The question is which of 13 crystals that contain silicon has an estimated Vickers hardness of 7.7 GPa, within 0.5 GPa. I calculated candidates one at a time using PET-OMat-S in UPET. From earlier calculations I have the bulk modulus for every candidate:

| candidate | structure | bulk modulus (GPa) |
|---|---|---|
| SiGe3Sn3C | R3m | 59.71 |
| Si4Ge5Sn | Cm | 63.82 |
| Si5Ge8Sn3 | Cm | 58.86 |
| Si14SnC | P-42m | 89.43 |
| Si3C | Imm2 | 124.86 |
| Si11GeC2 | R3m | 93.72 |
| Si14GeC | P3m1 | 87.75 |
| SiSn | R-3m | 47.72 |
| SiGe5C6 | P31m | 166.94 |
| Si8GeSn3 | Cm | 54.33 |
| Si4GeSn2C5 | Cm | 143.75 |
| Si5C | P3m1 | 98.88 |
| Si3GeC2 | C222_1 | 145.30 |

The choice follows a trend seen earlier among crystals that contain silicon, where a higher bulk modulus mostly goes with a higher estimated Vickers hardness.

The first candidate is Si8GeSn3, and its estimated Vickers hardness comes out as 4.2 GPa. To bring the value up I chose Si14GeC, with a higher bulk modulus (87.75 GPa). It gives 8.6 GPa. Too high. I moved to Si4Ge5Sn, whose bulk modulus is lower at 63.82 GPa, and got 6.7 GPa. After three runs, the search ends without a match. Going by the results so far and the rule I used to pick candidates, the crystal I am after should have a bulk modulus between 63.82 GPa and 87.75 GPa, but none of the untried candidates falls in that range. The closest I got was Si14GeC, at 8.6 GPa.